## Finding a crystal with a chosen maximum zone-centre phonon frequency without LO shift among crystals that contain manganese

Which crystal should we pick? The candidates are 13 crystals that contain manganese. The goal is a maximum zone-centre phonon frequency without LO shift of 237.13 cm⁻¹, within 6.00 cm⁻¹. We compute the maximum zone-centre phonon frequency without LO shift of each candidate separately, with PBE in GPAW. From earlier calculations, we have the following values of volume per atom.

| candidate | volume per atom (Å³) |
|---|---|
| MnCdTe2 (P-3m1) | 26.6 |
| MnGeSn (P4/nmm) | 18.8 |
| KMnI3 (P6_3/mmc) | 39.7 |
| TaMnAlRh (F-43m) | 14.2 |
| NbMn (Cmmm) | 14.6 |
| MnCdTe2 (Pmn2_1) | 33.8 |
| MnGa (P4/mmm) | 13.5 |
| MnFeSe2 (P-3m1) | 16.6 |
| MnPt3 (Cu3Au type) | 15.1 |
| MnWAs (P4/nmm) | 14.2 |
| MnNiSb (half-Heusler) | 17.1 |
| CsNaMnH6 (F-43m) | 16.7 |
| NbMn (R-3m) | 14.9 |

For crystals that contain manganese, past results show a trend. When the volume per atom is larger, the maximum zone-centre phonon frequency without LO shift is mostly lower. We let this guide the search.

1. We begin with TaMnAlRh. Its calculated maximum zone-centre phonon frequency without LO shift is 300.88 cm⁻¹.
2. Above the target, so the next candidate should have a larger volume per atom. MnPt3, at 15.1 Å³, gives 199.32 cm⁻¹.
3. With the result below the target, the search moved to NbMn (Cmmm), whose volume per atom is smaller at 14.6 Å³, and obtained 267.13 cm⁻¹.
4. Since the value exceeds the target, the next candidate should have a larger volume per atom. This is NbMn (R-3m), at 14.9 Å³, which yields 233.24 cm⁻¹.

So this is the crystal that matches the target of 237.13 cm⁻¹. The search ends.